# The search for a specified longitudinal speed of sound among crystals of three elements

The task is to find, among 13 crystals of three elements, a crystal whose longitudinal speed of sound is 3.1 km/s, with a tolerance of 0.2 km/s. Each candidate is calculated in turn using PET-OMAD-S in UPET.

The table below gives the mean atomic mass of each candidate, which is known in advance.

```
candidate  structure  mean atomic mass (u)
TaNb3Se6          Pm                 93.35
CsKS2          P-62m                 59.03
In4CuAg         I422                105.12
NbWO5         Pmc2_1                 50.96
MgBeS4        P2_1/c                 26.93
Al4Co3Os       Im-3m                 59.37
Zr2TiN3         P2/m                 45.39
RbLiS         P4/nmm                 41.49
Mg2PI           R-3m                 51.62
LuCu2Si2      I4/mmm                 71.65
CsRbI2        P4/mmm                118.04
SrCa3S4        Pm-3m                 42.01
InAlSb2         P3m1                 96.33
```

The choice is guided by earlier results for crystals of three elements, in which those with a higher mean atomic mass mostly have a lower longitudinal speed of sound.

Starting with MgBeS4, we obtain a longitudinal speed of sound of 7.1 km/s.

Since the value exceeds the target, the next candidate should have a higher mean atomic mass. This is TaNb3Se6, at 93.35 u, which yields 4.2 km/s.

That is too high, so the next candidate is a crystal with a higher mean atomic mass: In4CuAg, whose mean atomic mass is 105.12 u. It gives 3.2 km/s.

This crystal meets the requirement, and the search is complete.